Among 10 crystals of space group P-1, I searched for the one whose band gap is 7.699 eV, with a tolerance of 0.200 eV. I calculated the band gap for each candidate in turn using HSE06@PBE in GPAW 26.7.0. The atomic positions and cell shapes come from a relaxation that I had done before with PBEsol.

For every candidate the mean atomic mass was known beforehand, as shown in the table.

```
candidate  mean atomic mass (u)
Zr2SiSnO8                 38.10
KNaGa2O4                  33.19
LaB2ClO4                  32.50
Na4TeO5                   29.96
Ga3PN2                    44.69
Ba2LaRuO6                 61.06
Al2SiO5                   20.26
K2SnSe3                   72.30
SiGeSn2O8                 38.84
CsKAs2F12                 34.36
```

My choice was guided by a trend in earlier results for crystals of space group P-1: those with a higher mean atomic mass mostly have a smaller band gap.

1. The first candidate I calculated was KNaGa2O4, and its band gap came out as 4.679 eV.
2. Since the result was below the target, I moved to a lower mean atomic mass and tried Al2SiO5 (20.26 u), which gave 7.605 eV.

So this is the crystal I was searching for, and I stopped at this point.